### A search of crystals that contain lanthanum for a given maximum zone-centre phonon frequency without LO shift

Out of 12 crystals that contain lanthanum we seek one whose maximum zone-centre phonon frequency without LO shift is 236.8 cm⁻¹ to within 20.0 cm⁻¹, computing the maximum zone-centre phonon frequency without LO shift for one candidate at a time with PBEsol in VASP.

For each candidate, the table lists the volume per atom obtained in earlier calculations.

| candidate | volume per atom (Å³) |
|---|---|
| LaAl6 (Pm-3m) | 31.2 |
| LaGa6 (Pm-3m) | 28.1 |
| LaAgW2O8 (C2/m) | 13.6 |
| KLaHf2O6 (P4/mmm) | 13.6 |
| SrLaTiAlO6 (F-43m) | 11.2 |
| CsLaCl4 (R-3m) | 32.5 |
| LaAl2BiO6 (Fm-3m) | 10.7 |
| La2InFeO6 (R-3) | 13.0 |
| LaB6 (Pm-3m) | 10.1 |
| LaScO3 (P2/m) | 13.8 |
| LaAl4 (I4/mmm) | 20.8 |
| NaLaHf2O6 (I-42m) | 13.1 |

In earlier results for crystals that contain lanthanum, those with a larger volume per atom mostly had a lower maximum zone-centre phonon frequency without LO shift. This trend is used to decide which candidate to try next.

1. We start with SrLaTiAlO6. Its maximum zone-centre phonon frequency without LO shift comes out as 812.3 cm⁻¹.
2. The value is too high, so the search turns to a larger volume per atom: LaGa6, at 28.1 Å³, gives 398.4 cm⁻¹.
3. Because the last result exceeds the target, CsLaCl4 is taken next for its larger volume per atom of 32.5 Å³. Its result is 242.3 cm⁻¹.

This value satisfies the tolerance, and the search among the crystals stops with this one.